## Finding the share of Sn replaced by Ti that gives SiSnS4 (P-4m2) a chosen volume per atom

This search looks for the share of Sn replaced by Ti that gives SiSnS4 (P-4m2) a volume per atom of 21.41 Å³, to within 0.06 Å³. Each run is an LDA calculation in CP2K 2026.2. The possible settings are 0, 25, 50, 75 and 100 %. Values between them were not calculated.

A first calculation at 50 % yields 21.07 Å³. The result is too low. A second run at 25 % shows the direction. It gives 21.42 Å³. The result lies within the tolerance. No further runs were needed.